# A search over the share of Pt replaced by Ni for a given Debye temperature of TiPtGe (half-Heusler)

Using PBEsol in VASP 6.6.1, we searched for the share of Pt replaced by Ni at which the Debye temperature of TiPtGe (half-Heusler) equalled 356 K within 8 K. Only 0, 25, 50, 75 and 100 % were open to calculation, so the answer had to be chosen from among these values.

At 100 %, the first calculation gave 496 K.

With the first run at the end of the available range and its result too high, every remaining candidate lay on one side. We took 75 % next and obtained 433 K.

A straight line through the last two runs reached the target at about 44 %. The nearest available setting was 50 %, which gave 392 K.

According to a straight line through the two latest points, the target lay near 28 %. A run at 25 %, as close to this as possible, gave 357 K.

With the result inside the tolerance around the target of 356 K, the search finished after four runs.